Searching lead-doped crystals for a chosen substitution energy

The target is a substitution energy of 0.62 eV, with a tolerance of 0.10 eV. There are 10 lead-doped crystals to choose from. We calculate them one at a time, with PET-OMat-S in UPET 0.3.1.

We already know the distance to the site's neighbours for every candidate from earlier calculations. Here they are.

```
candidate,crystal structure,defect,mean distance to neighbours (Å)
In4Sb3As,P-43m,"Pb-doped, cell of 32 atoms",2.94
MnAl12,Im-3,"Pb-doped, cell of 26 atoms",2.94
Ni2Pt2SiGe3,Pm,"Pb-doped, cell of 32 atoms",2.86
MgCu2GeTe4,I-42m,"Pb-doped, cell of 40 atoms",3.12
Al4As3P,P-43m,"Pb-doped, cell of 32 atoms",2.72
Mg2CuAgAs2,P-4m2,"Pb-doped, cell of 24 atoms",2.91
LiTaO3,R3c,"Pb-doped, cell of 40 atoms",2.52
Ni3Sn2S2,R-3m,"Pb-doped, cell of 28 atoms",2.89
GaInAs2,P-4m2,"Pb-doped, cell of 32 atoms",2.78
Sc2AlInO6,R3,"Pb-doped, cell of 40 atoms",2.27
```

The distance to the site's neighbours is a good guide here. For lead-doped crystals, earlier results show that a larger distance to the site's neighbours mostly means a lower substitution energy. We choose candidates with this in mind.

The search starts at Pb-doped LiTaO3. There the substitution energy is 3.96 eV. This result is too high. So we pick a crystal with a larger distance to the site's neighbours. We choose Pb-doped In4Sb3As, whose distance to the site's neighbours is 2.94 Å. It gives 0.68 eV. Here we have found the crystal we were looking for. No more candidates need checking.